Which of 15 films with (001) faces has a minimum direct gap of 3.7 eV, to within 0.2 eV? We calculate the minimum direct gap with PBEsol in VASP 6.6.1, one candidate at a time. For each candidate, the table lists the mean nearest-neighbour distance from earlier calculations.

| candidate | crystal structure | film | mean nearest-neighbour distance (Å) |
|---|---|---|---|
| KSbF6(001) | Fm-3m | 4.5 Å | 1.9945 |
| CaSe(001) | rock salt | 11.8 Å | 2.9055 |
| Cd2P3I(001) | C2/c | 3.7 Å | 2.4279 |
| TeO2(001) | P4_12_12 | 5.6 Å | 1.9067 |
| Zn2Te3O8(001) | C2/c | 5.8 Å | 1.8842 |
| TaSeN(001) | P2_1/c | 5.6 Å | 2.1100 |
| Ga2AsP(001) | C2/m | 6.7 Å | 2.3425 |
| RbLiF2(001) | C2/c | 7.7 Å | 2.0297 |
| Al2Si2O7(001) | C2/c | 4.4 Å | 1.6306 |
| ZnO(001) | rock salt | 8.5 Å | 2.1228 |
| SrCaSi(001) | Pnma | 13.5 Å | 3.0315 |
| BeO(001) | P4_2/mnm | 10.8 Å | 1.5879 |
| BaCeO3(001) | Pnma | 6.2 Å | 2.2290 |
| CsBr(001) | rock salt | 3.6 Å | 3.6001 |
| Pb3TeSe2(001) | Immm | 19.8 Å | 2.9845 |

For films with (001) faces, earlier results suggest that mean nearest-neighbour distance and minimum direct gap mostly move in opposite directions. A candidate with a larger mean nearest-neighbour distance is therefore likely to have a smaller minimum direct gap, and we choose accordingly.

We begin with BeO(001), for which the calculation gives 5.5 eV. The result is above the target. We therefore try ZnO(001), with a larger mean nearest-neighbour distance of 2.1228 Å, and obtain 2.2 eV. The last two results, joined by a straight line, reach the target at a mean nearest-neighbour distance of roughly 1.8797 Å. Zn2Te3O8(001), with 1.8842 Å, is the nearest candidate left, and its result is 3.3 eV. The value lies below the target. Moving to a smaller mean nearest-neighbour distance, we calculate Al2Si2O7(001), whose mean nearest-neighbour distance is 1.6306 Å, and get 3.8 eV. This value is within the tolerance, so this crystal is the one we wanted.